The goal was to identify which of 9 crystals of three elements has an elastic constant C12 of 49.0 GPa to within 1.0 GPa. For this purpose, the elastic constant C12 was calculated with LDA in CP2K, one candidate after another. The candidates and their volume per atom, taken from earlier calculations, are summarised in the following table.

```
candidate  structure  volume per atom (Å³)
AlGa2Sb3        P3m1                27.983
Zn4TeSe3        P3m1                23.174
Al3Bi2As        P3m1                27.826
Ca4Bi2O       I4/mmm                24.863
Ca2AsCl         P3m1                28.192
In3Br2Cl       P-6m2                30.835
Sn2Se3S         P3m1                23.844
Al4As3P          R3m                21.723
Al4AsP3         P3m1                20.566
```

Since earlier results for crystals of three elements show that a lower elastic constant C12 is mostly found where the volume per atom is larger, the search was directed accordingly.

We began with Sn2Se3S, for which the calculation yields 33.4 GPa. As the value lies below the target, the search continued with Al4AsP3, which has a smaller volume per atom of 20.566 Å³ and gives 57.6 GPa. A straight line through the last two results puts the target at a volume per atom of about 21.731 Å³. Of those left, Al4As3P comes nearest (21.723 Å³), and it gives 48.4 GPa. This crystal is therefore the one sought, and the search ended after three runs.